For MoS2 (P6_3/mmc), we want the uniaxial strain along z at which its band gap equals 0.81 eV within 0.01 eV. Runs with PBE+D3(BJ) in the unnamed code settle this. Calculations were possible only at 0, +0.6, +1.2, +1.8, +2.4 and +3 %.

The search begins at 0 %, with a result of 0.77 eV.

Our first run used the outermost setting there is, and the value it gave is too low. That leaves just one side to explore, so we move on to +0.6 %, which yields 0.81 eV. With this result inside the tolerance, we can stop the search.